The aim is to find, among 11 crystals that contain hydrogen, one with an effective electron mass of 0.22 mₑ, within 0.01 mₑ. Candidates are calculated one after the other with PBE+D3(BJ) in CP2K. The crystal structures were relaxed beforehand with PBEsol. From earlier calculations, the band gap is known for each candidate. The values are:

| candidate | structure | band gap (eV) |
|---|---|---|
| NaP2HO6 | R32 | 1.77 |
| Na2HIO | Pnma | 3.42 |
| CaLiSnHO4 | P2_1 | 2.81 |
| CaLiSiHO4 | P2_1 | 5.04 |
| Ba3Al3SiGe2H3 | R3 | 0.67 |
| Mg3CdH6F2 | Amm2 | 2.76 |
| Cu2HIO | Pnma | 0.54 |
| Mg3CdH8 | Cmmm | 2.16 |
| Li4HCl3 | Pm-3m | 5.15 |
| Li4H3Cl | Pm-3m | 4.18 |
| CsKH2F4 | I422 | 6.60 |

The choice of the next candidate follows a trend from earlier results for crystals that contain hydrogen: where the band gap is larger, the effective electron mass is mostly larger as well.

The calculation for CaLiSiHO4 comes first and yields 0.50 mₑ. Since the value is above the target, the search moves to a smaller band gap. Ba3Al3SiGe2H3, at 0.67 eV, yields 0.24 mₑ. The value is too high. The candidate Cu2HIO has a smaller band gap, 0.54 eV, and its result is 0.22 mₑ. This matches 0.22 mₑ within the tolerance. The search ends here.